This entry determines, by calculations with LDA in GPAW, the share of Se replaced by S that brings the band gap of GaIn3Se4 (Pm) to 0.588 eV within 0.020 eV. The crystal structures had previously been relaxed with PBE+D3(BJ). Only the settings 25, 50, 75 and 100 % may be used for the runs.

The initial run is made at 50 % and gives 0.330 eV. With the value too low and only one run available, the direction is unknown, and a second run at 25 % returns 0.263 eV. The previous step led away from the target. Reversing direction, a run at 75 % yields 0.475 eV. Since the last step helped but fell short, the setting is taken further, to 100 %, where the result is 0.582 eV. This falls within the tolerance of the target, so the search ends.

Table of runs, in order of execution:

```
share replaced (%)  band gap (eV)
50                          0.330
25                          0.263
75                          0.475
100                         0.582
```